Calculations with LDA, done in VASP, are used to find the biaxial strain in the (001) plane at which the density of BaZr2PbO6 (Pmm2) comes to 7.18 g/cm³, within a tolerance of 0.03 g/cm³. For reference, the available settings are -3, -1.5, 0, +1.5 and +3 %, and no others.

Starting at +1.5 %, the calculation gives 7.10 g/cm³. So far the result is too low, and stretching a crystal usually lowers its density. The search therefore continues with 0 %, and the value becomes 7.24 g/cm³. Neither 0 % nor +1.5 % gives a result within the tolerance, although the target of 7.18 g/cm³ lies between them and they are neighbours. The closer of the two is 0 %, at 7.24 g/cm³. Linear interpolation puts the target at about +0.6 %.